The aim is to locate the biaxial strain in the (0001) plane for which Ga2SeS (P6_3mc) has a mean nearest-neighbour distance of 2.4296 Å, accurate to 0.0009 Å, and GPAW 26.7.0 calculations at the revPBE+D3 level serve this purpose. Only the settings -0.75, 0, +0.75 and +1.5 % are accessible to the calculations, which restricts the comparison to these points.

The first run, at 0 %, gives 2.4235 Å.

The result so far was too low, and since stretching a crystal usually moves its atoms apart, the next run used +1.5 %, which gave 2.4359 Å.

A linear estimate based on the two latest runs gives roughly +0.74 %, and the calculation at the closest available setting, +0.75 %, returns 2.4296 Å.

Since this meets the target of 2.4296 Å within the tolerance, the search ended here, having required three runs in all.

All of the runs mentioned in this section appear in the table below, listed in the order they were performed.

```
strain (%)  mean nearest-neighbour distance (Å)
0                                        2.4235
1.5                                      2.4359
0.75                                     2.4296
```